Among 10 crystals of space group Cm, a crystal with a minimum direct gap of 0.82 eV, within 0.10 eV, was sought. Candidates were calculated one after another with PW91 in GPAW. The geometries used here came from an earlier relaxation with PBE. The known values of mean atomic mass for the candidates were:

```json
[
  {"candidate": "AlGaInN3", "mean atomic mass (u)": 42.26},
  {"candidate": "VGaSb4S10", "mean atomic mass (u)": 58.02},
  {"candidate": "InGe2SbTe5", "mean atomic mass (u)": 113.32},
  {"candidate": "NaZrTiBiO6", "mean atomic mass (u)": 46.71},
  {"candidate": "AlGa2InO6", "mean atomic mass (u)": 37.72},
  {"candidate": "YAlGa2N4", "mean atomic mass (u)": 38.92},
  {"candidate": "ZnCd3Se4", "mean atomic mass (u)": 89.81},
  {"candidate": "SiGe", "mean atomic mass (u)": 50.36},
  {"candidate": "ScAl2GaN4", "mean atomic mass (u)": 28.08},
  {"candidate": "Zn2CdHgTe4", "mean atomic mass (u)": 119.27}
]
```

In earlier results for crystals of space group Cm, those with a higher mean atomic mass had mostly shown a smaller minimum direct gap. The candidates were selected on this basis. The search started with NaZrTiBiO6, for which the result was 3.15 eV. The value lay above the target. InGe2SbTe5, with a higher mean atomic mass of 113.32 u, was calculated next and gave 0.41 eV. This was too low, so a crystal with a lower mean atomic mass came next: VGaSb4S10, with 58.02 u. It gave 0.75 eV. This was the crystal that had been looked for, and the search ended.